The question was at which biaxial strain in the (001) plane the strain normal to the plane of InAs (zinc blende) came to 1.5 %, within 0.3 %. This was answered by GFN1-xTB calculations in tblite 0.8.0. Settings available for the runs: -2, -1, +1 and +2 %. Nothing in between could be run.

First run at −2 %: 2.8 %. Since the value was too high and a crystal that is stretched in a plane usually gets thinner across it, the setting was moved to +1 %. That run gave −1.5 %. A linear estimate placed the target at about −1.1 %. The run was made at −1 % instead, as the nearest possible setting, and gave 1.4 %. This result was close enough to the target of 1.5 %, within the tolerance, and the search was finished.

The runs were as follows, in the order they were done.

```
strain (%)  normal strain (%)
−2                        2.8
1                        −1.5
−1                        1.4
```